# Screening films that contain magnesium for a target ionisation energy

This search examines 12 films that contain magnesium for an ionisation energy of 6.432 eV, with a tolerance of 0.080 eV. Each candidate is calculated individually with PBEsol, using GPAW.

The band gap of each candidate is known from earlier calculations and is listed below.

| candidate | crystal structure | film | band gap (eV) |
|---|---|---|---|
| MgZn2SnO4(010) | – | 11 Å, Sn at the surface | 2.0 |
| MgSnN2(11-20) | R3m | 5.1 Å | 0.2 |
| MgZnCd2S4(11-20) | P3m1 | 6.0 Å | 2.3 |
| MgSiO3(100) | C2/m | 5.2 Å | 3.0 |
| Mg2SiGeO6(100) | – | 10 Å, Ge at the surface | 2.7 |
| Mg3Se2S(11-20) | P3m1 | 6.2 Å | 2.7 |
| Mg2ZnHg2Te5(010) | Cm | 9.0 Å | 1.5 |
| MgTa2O6(100) | P4_2/mnm | 7.1 Å | 3.2 |
| Mg2Pt3O8(0001) | R-3m | 9.7 Å | 1.7 |
| MgTe(10-10) | P6_3mc | 11.8 Å | 1.9 |
| Mg4TeSe3(010) | Cm | 10.7 Å | 2.4 |
| MgGeN2(11-20) | P3m1 | 6.4 Å | 1.1 |

In earlier results for films that contain magnesium, the crystals with a larger band gap mostly also have a higher ionisation energy. The search makes use of this.

1. Starting with Mg3Se2S(11-20), one obtains an ionisation energy of 5.974 eV.
2. Since the result is too low, the search moves to a larger band gap. The candidate MgTa2O6(100), whose band gap is 3.2 eV, gives 7.981 eV.
3. This is too high, so a crystal with a smaller band gap is taken next. The choice is MgSiO3(100), with a band gap of 3.0 eV, and it gives 6.384 eV.

For MgSiO3(100) the result is 6.384 eV, sufficiently close to 6.432 eV, and the search concludes after three runs.